Finding the biaxial strain in the (001) plane at which Si7Ge (P-43m) reaches a target mean nearest-neighbour distance

The task is set for Si7Ge (P-43m). At which biaxial strain in the (001) plane does its mean nearest-neighbour distance come to 2.3600 Å, within 0.0020 Å? Calculations with PET-MAD-S 1.6 in UPET are used to answer this. The runs are limited to -3.6, -2.4, -1.2 and 0 %.

At -2.4 %, a first value of 2.3433 Å is obtained. The present value is too low. The side to search is set by a known relation: stretching a crystal usually moves its atoms apart. Accordingly 0 % is used. It yields 2.3642 Å. Between -2.4 % and 0 %, the target is crossed. Next, -1.2 % is chosen. The result is 2.3537 Å. No setting meets the tolerance. The target of 2.3600 Å lies between the results of -1.2 % and 0 %, which are neighbours among the available settings. Neither result is close enough. The nearest is obtained with 0 %, at 2.3642 Å. A straight line between the two results reaches the target at about -0.5 %.